We search 14 crystals of three elements for one with a longitudinal speed of sound of 8.55 km/s. A deviation of up to 0.10 km/s is accepted. Each candidate is calculated in turn with PBEsol in the unnamed code. The table below gives the volume per atom for each candidate. These values come from earlier calculations.

\begin{tabular}{lrr}
\hline
candidate & structure & volume per atom (Å³) \\
\hline
AlCuPd2 & I4/mmm & 13.403 \\
MgCdGe & half-Heusler & 21.718 \\
Ti3Cu2Mo & P-3m1 & 14.373 \\
InAu2Sn & P-6m2 & 22.025 \\
MgCd2O3 & P3m1 & 14.715 \\
Ga2In5N7 & R3m & 14.310 \\
MgCdO2 & P4/nmm & 11.380 \\
Y2CuO4 & I4/mmm & 12.071 \\
Lu4SeS3 & Pm-3m & 19.377 \\
In2SbAs & Pmn2\_1 & 31.289 \\
ThZr2O6 & C2/m & 14.444 \\
BaSO4 & Cmcm & 16.710 \\
NbMo2N3 & P6\_322 & 10.053 \\
Si3Sn3N8 & Cc & 13.367 \\
\hline
\end{tabular}

We use a rule from earlier results for crystals of three elements. In these crystals, the longitudinal speed of sound mostly falls as the volume per atom rises. So a larger volume per atom points to a lower longitudinal speed of sound.

We start with MgCd2O3. The calculation gives 4.90 km/s. The result is too low. The search moves to a smaller volume per atom. The next candidate is MgCdO2, at 11.380 Å³. It yields 6.18 km/s. This result is too low. A crystal with a smaller volume per atom is tried next. That is NbMo2N3, with a volume per atom of 10.053 Å³. It gives 8.55 km/s. The result lies within the tolerance. So this is the crystal sought.